At which biaxial strain in the (100) plane does the mean nearest-neighbour distance of Ba3In2O6 (I4/mmm) reach 2.2554 Å, give or take 0.0010 Å? Calculations with PBE in the unnamed plane-wave code can answer that. Runs are possible at -2.4, -1.6, -0.8 and 0 %, and at no other settings.

We start at −0.8 % and get 2.2624 Å.

Physics gives a clear hint here, since stretching a crystal usually moves its atoms apart. As the value so far is too high, the next step is −1.6 %, which yields 2.2551 Å.

With this result inside the tolerance, the search is complete after two runs.

Interpolated between the runs, the precise point for 2.2554 Å lies near −1.567 %.